Using PET-OMat-S in UPET 0.3.1, we look for a crystal with an elastic constant C44 of 46.33 GPa, within 2.00 GPa, among 10 crystals that contain gadolinium. The candidates are calculated one by one. From earlier calculations we already know the mean nearest-neighbour distance of every candidate. Here they are:

\begin{tabular}{lrr}
\hline
candidate & structure & mean nearest-neighbour distance (Å) \\
\hline
LaGdH6 & R-3m & 2.295 \\
GdB3C3 & R3m & 1.663 \\
GdYN2 & P-6m2 & 2.340 \\
GdIn & CsCl type & 3.294 \\
GdNi2Si3 & P6/mmm & 2.501 \\
Ca3Gd2Mg3 & R-3m & 3.249 \\
GdCoAgB2 & I-4m2 & 2.198 \\
GdLuTe2 & R-3m & 3.050 \\
KGdIr2S6 & P4/mmm & 2.515 \\
GdNiSb & half-Heusler & 2.773 \\
\hline
\end{tabular}

Among crystals that contain gadolinium, earlier results show the elastic constant C44 mostly falling as the mean nearest-neighbour distance rises: a larger mean nearest-neighbour distance usually means a lower elastic constant C44. This guides the search.

First we calculate GdNi2Si3 and obtain 63.90 GPa. The result is above the target. We therefore pick a crystal with a larger mean nearest-neighbour distance, GdNiSb (2.773 Å), and get 45.54 GPa. The result is within the tolerance, and this crystal is the one the search was after.